The task is to find, among 13 crystals with the Heusler structure that contain tin, one with a Drude plasma energy of 5.197 eV, within 0.100 eV. Candidates are calculated one by one with PBE in VASP. Below is the Fermi velocity for each candidate, taken from earlier calculations.

```json
[
  {"candidate": "FeRu2Sn", "mean Fermi velocity (×10⁵ m/s)": 3.69},
  {"candidate": "CuRh2Sn", "mean Fermi velocity (×10⁵ m/s)": 5.08},
  {"candidate": "CuHg2Sn", "mean Fermi velocity (×10⁵ m/s)": 11.30},
  {"candidate": "MgNi2Sn", "mean Fermi velocity (×10⁵ m/s)": 6.40},
  {"candidate": "Ni2AgSn", "mean Fermi velocity (×10⁵ m/s)": 6.09},
  {"candidate": "LiPd2Sn", "mean Fermi velocity (×10⁵ m/s)": 8.52},
  {"candidate": "NiRh2Sn", "mean Fermi velocity (×10⁵ m/s)": 1.78},
  {"candidate": "MnRh2Sn", "mean Fermi velocity (×10⁵ m/s)": 4.24},
  {"candidate": "CuAg2Sn", "mean Fermi velocity (×10⁵ m/s)": 11.59},
  {"candidate": "Ag2PdSn", "mean Fermi velocity (×10⁵ m/s)": 8.97},
  {"candidate": "Co2AgSn", "mean Fermi velocity (×10⁵ m/s)": 2.75},
  {"candidate": "LiAg2Sn", "mean Fermi velocity (×10⁵ m/s)": 11.57},
  {"candidate": "MnNi2Sn", "mean Fermi velocity (×10⁵ m/s)": 4.55}
]
```

Earlier data on crystals with the Heusler structure that contain tin help here. Those with a higher Fermi velocity tend to have a higher Drude plasma energy. So the Fermi velocity points to the next candidate.

The first candidate is Ni2AgSn. Its Drude plasma energy comes out at 6.376 eV. The result is above the target. So the next pick is Co2AgSn, with a lower Fermi velocity of 2.75 ×10⁵ m/s. It gives 5.248 eV. The tolerance is met, so this is the crystal we wanted.